# Matching a target ionisation energy within films with (110) faces

The aim is to find, among 9 films with (110) faces, a crystal with an ionisation energy of 5.840 eV, to within 0.100 eV. Each candidate is calculated in turn with HSE06@PBE in GPAW. The crystal structures were relaxed beforehand with PBE.

Earlier calculations give the band gap of each candidate:

```
candidate     crystal structure    film  band gap (eV)
PbTe(110)             rock salt   9.3 Å           1.41
GaP(110)            zinc blende   9.7 Å           1.68
Si2N2O(110)              Cmc2_1   9.4 Å           5.07
LiAgF2(110)               I-42d   7.3 Å           3.79
BN(110)             zinc blende   7.7 Å           3.93
ZnTe(110)           zinc blende   6.5 Å           2.42
Ca4ZnO5(110)               I4/m  21.1 Å           3.69
CdSiAs2(110)              I-42d   4.2 Å           1.63
ZnCl2(110)                I-42d  10.3 Å           5.11
```

Within films with (110) faces, earlier results link a larger band gap to a higher ionisation energy in most cases. I let this steer the search.

The search begins with PbTe(110), with an ionisation energy of 5.088 eV.

Since the value falls short, I move to a larger band gap and choose ZnTe(110) (2.42 eV). The result is 5.767 eV.

This meets the target: ZnTe(110), with 5.767 eV. I needed two runs.